Searching crystals of space group R3m for a crystal with a wanted volume per atom

Which of 12 crystals of space group R3m has a volume per atom of 28.74 Å³, within 0.90 Å³? We calculate the volume per atom one candidate at a time with optB88-vdW in SIESTA.

For all candidates, the mean atomic mass is known in advance:

| candidate | mean atomic mass (u) |
|---|---|
| LiScH2F2 | 15 |
| WS2 | 83 |
| InPO3 | 39 |
| LiAlO2 | 16 |
| Hg2TeSe | 152 |
| AlIn4Sb5 | 110 |
| ScBiTeSe2 | 108 |
| Cr3Fe2O8 | 30 |
| Cd2AsI | 107 |
| Cd2AsCl | 84 |
| SiPbC2 | 65 |
| Cd2AsBr | 95 |

Earlier results for crystals of space group R3m show that those with a higher mean atomic mass mostly have a larger volume per atom, which guides our choice among them. We start with SiPbC2, which gives 14.73 Å³. The value is too low, and AlIn4Sb5, having a higher mean atomic mass of 110 u, is therefore examined. It gives 35.49 Å³. Drawing a straight line through the latest two results gives a mean atomic mass of about 95 u. We calculate Cd2AsBr (95 u) and obtain 30.78 Å³. A linear estimate from the last two points suggests a mean atomic mass near 89 u. Of those left, Cd2AsCl, at 84 u, comes closest and yields 29.04 Å³. This is the crystal we were after, which completes the search.